# The band gap across crystals of four elements: a search for one value

Using SCAN in VASP 6.6.1, we calculate the band gap of 14 crystals of four elements one at a time until one reaches 0.74 eV, within 0.10 eV. The calculations start from crystal structures that PBEsol has already relaxed.

We already know the mean atomic mass of every candidate, as the table shows.

| candidate | structure | mean atomic mass (u) |
|---|---|---|
| ZrNi2IrSi4 | Pm | 64.1 |
| Li2TaNbO6 | R-3 | 38.4 |
| SiGe2SnO8 | Immm | 35.0 |
| SrMg2CO | P3m1 | 32.8 |
| YAlGaN3 | Cm | 37.9 |
| AlIn2AsP2 | P3m1 | 65.6 |
| NbSnPb2O6 | I4mm | 72.2 |
| Cs2CdS2O6 | R-3m | 48.9 |
| CdHgTeS | R3m | 118.2 |
| HfGeSn4N8 | Pm | 59.9 |
| ZrTiPb2O6 | I4mm | 64.9 |
| Mn3In2Re3C2 | P-4m2 | 97.7 |
| Sr2ZrSnO6 | Pmm2 | 48.1 |
| MnFeCo3Pd3 | P4mm | 75.9 |

Earlier results on crystals of four elements point to a trend: where the mean atomic mass is higher, the band gap is mostly smaller. This trend guides the choice.

First we calculate SiGe2SnO8, which gives a band gap of 2.57 eV. The value is too high. Next comes ZrNi2IrSi4, whose mean atomic mass of 64.1 u is higher, and it gives 0.00 eV. The last two results, on a straight line, place the target at a mean atomic mass near 55.7 u. HfGeSn4N8 lies closest with 59.9 u and gives 0.73 eV. The result lies within the tolerance of the target, which makes this the crystal we seek.